Aim: find the shear strain between [110] and [001] at which Si2C3 (I-4m2) has a band gap of 1.046 eV, within 0.006 eV. Calculations with PBE in VASP 6.6.1. Settings that can be run are limited to 0, +1.8, +3.6 and +5.4 %.

At +3.6 % the first run gives 1.118 eV. Result too high, direction unknown from one point. Run at 0 % gives 1.169 eV. Direction reversed: run at +5.4 %, giving 1.049 eV. The target was 1.046 eV, and this result is within tolerance. Done.